This entry tracks the search for the share of Ge replaced by B that brings the density of states near the Fermi level of Ge (diamond) to 0.150 states/eV per atom, within 0.010 states/eV per atom, using r2SCAN calculations in VASP. The structures used here come from an earlier relaxation with PBEsol. Keep in mind that results exist only at 0, 3.12, 6.25 and 12.5 %.

The first run, at 0 %, gives 0.017 states/eV per atom. At the end of the range, the first run gave a value that is too low. That leaves settings on one side only. Next is 3.12 %, which gives 0.102 states/eV per atom. From the last two runs, a linear estimate gives roughly 4.9 %. The next run is at 6.25 %, the nearest available, and gives 0.148 states/eV per atom. That is within the tolerance, so the search stops here.